Minimum direct gap among crystals of space group C2/m that contain selenium

This entry seeks, among 11 crystals of space group C2/m that contain selenium, one with a minimum direct gap of 0.423 eV, within 0.040 eV. The minimum direct gap is calculated for one candidate at a time with r2SCAN+rVV10 in VASP 6.6.1. Relaxed structures served as input, obtained beforehand with r2SCAN+D3(BJ).

Each candidate's mean atomic mass, known beforehand, is given in the following table.

```
candidate    mean atomic mass (u)
ZrHf2Se6                    102.4
ZrHf4Se10                   106.3
GeSeS                        61.2
Bi2Sb2Te5Se                 137.8
Hf2TiSe6                     97.6
PtSn2Se2S4                   79.9
HfSn2Se2S4                   78.0
Ga2SeS                       62.6
ZrSeS                        67.4
SnSeS                        76.6
Sb6Te7Se2                   118.8
```

Within crystals of space group C2/m that contain selenium, earlier results link a higher mean atomic mass to a smaller minimum direct gap in most cases, which guides the choice of candidates.

The search opens with Ga2SeS, whose minimum direct gap comes out as 1.646 eV. With the result too high, Sb6Te7Se2 is chosen for its higher mean atomic mass of 118.8 u. It returns 0.322 eV. A straight line through the last two results puts the target at a mean atomic mass of about 114.5 u. Of the remaining candidates, ZrHf4Se10 comes nearest (106.3 u) and gives 0.743 eV. For a target of 0.423 eV, the results and the search rule narrow the mean atomic mass to the range from 106.3 u to 118.8 u. No remaining candidate lies in that range. The nearest value found belongs to Sb6Te7Se2: 0.322 eV.